Films with (111) faces screened for a target ionisation energy

We look for a crystal with an ionisation energy of 4.674 eV, within 0.100 eV, among 12 films with (111) faces. Candidates are calculated one at a time with HSE06@PBE, using GPAW 26.7.0. Structural relaxation was done in advance with r2SCAN, and these calculations start from the relaxed structures. From earlier calculations, the band gap is already known for each candidate. The values are as follows.

<table>
<tr><th>candidate</th><th>crystal structure</th><th>film</th><th>band gap (eV)</th></tr>
<tr><td>K2S(111)</td><td>antifluorite</td><td>8.5 Å</td><td>2.9</td></tr>
<tr><td>Li2Se(111)</td><td>antifluorite</td><td>17.4 Å</td><td>4.0</td></tr>
<tr><td>Ca2Si(111)</td><td>antifluorite</td><td>4.1 Å</td><td>1.0</td></tr>
<tr><td>Rb2TeCl6(111)</td><td>Fm-3m</td><td>18.3 Å</td><td>3.4</td></tr>
<tr><td>Mg2Si(111)</td><td>antifluorite</td><td>14.6 Å</td><td>0.9</td></tr>
<tr><td>Rb2SnBr6(111)</td><td>Fm-3m</td><td>12.3 Å</td><td>2.6</td></tr>
<tr><td>Cs2ZrI6(111)</td><td>Fm-3m</td><td>20.0 Å</td><td>3.1</td></tr>
<tr><td>Mg3P2(111)</td><td>Pn-3m</td><td>13.8 Å</td><td>2.1</td></tr>
<tr><td>CaF2(111)</td><td>fluorite</td><td>12.6 Å</td><td>8.8</td></tr>
<tr><td>C(111)</td><td>diamond</td><td>4.1 Å, H-capped</td><td>3.8</td></tr>
<tr><td>Cs2SnBr6(111)</td><td>Fm-3m</td><td>12.5 Å</td><td>2.7</td></tr>
<tr><td>K2Te(111)</td><td>antifluorite</td><td>14.3 Å</td><td>2.8</td></tr>
</table>

For films with (111) faces, earlier results indicate that the ionisation energy is mostly higher where the band gap is larger. The choice of candidates follows this trend. First, Rb2SnBr6(111) is calculated, giving 7.152 eV. The result is above the target. We therefore move to a crystal with a smaller band gap, namely Ca2Si(111) (1.0 eV), which gives 2.932 eV. A linear estimate puts the target at a band gap of about 1.7 eV. Of the remaining crystals, Mg3P2(111) comes closest with 2.1 eV, and its calculation gives 4.622 eV. With this result, the search for a crystal near 4.674 eV is complete.